Crystals that contain aluminium: identification of a crystal with a specified band gap

Which of 15 crystals that contain aluminium has a band gap of 3.480 eV within 0.100 eV? To answer this, the band gap was calculated candidate by candidate using PBE in SIESTA 5.4.2.

For each candidate, the formation energy is available from earlier calculations and is given in the following table.

```
candidate	structure	formation energy (eV/atom)
LaAlAsP	Pmm2	-0.70
AlIn2N3	Cmc2_1	-0.47
AlIn4SbAs6	C222	-0.16
TiAlIrRu	P4mm	-0.92
Ba2NbAlO6	Fm-3m	-3.03
CaLiAlF6	P-31c	-3.78
Sc4AlIn2N7	R3m	-1.32
KTaAl2O6	P4mm	-2.40
ScAl2N3	Cm	-1.59
MgZnAl4Se8	F-43m	-0.92
Al3Cu3Ru2	P-6m2	-0.11
ScAl2Ga2N5	P1	-0.98
TiTaAl2	Pmmm	-0.33
Al4Ga2As5N	P3m1	-0.40
Al2In6AsN7	Cm	-0.20
```

Earlier results for crystals that contain aluminium show that those with a higher formation energy mostly have a smaller band gap. This trend guided the choice of candidates.

The first candidate is Al2In6AsN7, with a band gap of 0.000 eV. Since the value falls short of the target, ScAl2N3 was taken next because of its lower formation energy of -1.59 eV/atom. The result is 3.504 eV. The target is met by ScAl2N3, which gives 3.504 eV. The search took two runs.